Cs2O (R-3m): setting the band gap by pressure

For Cs2O (R-3m), runs with HSE06@PBE in GPAW search for the pressure that brings the band gap to 2.32 eV, within 0.06 eV. Relaxation of the structures had been done with PBEsol ahead of these runs. At settings other than 0, 1.5, 3 and 4.5 GPa, no runs can be done.

With 4.5 GPa as the starting point, the value is 3.45 eV. Too high: that was the outcome of the first run, made at the end of the available range. With the search now confined to one side, 1.5 GPa is tried next and gives 2.90 eV.

Right direction, but short of the target. Going on to 0 GPa gives 2.31 eV. The target of 2.32 eV is met within the tolerance, and the search is complete after three runs.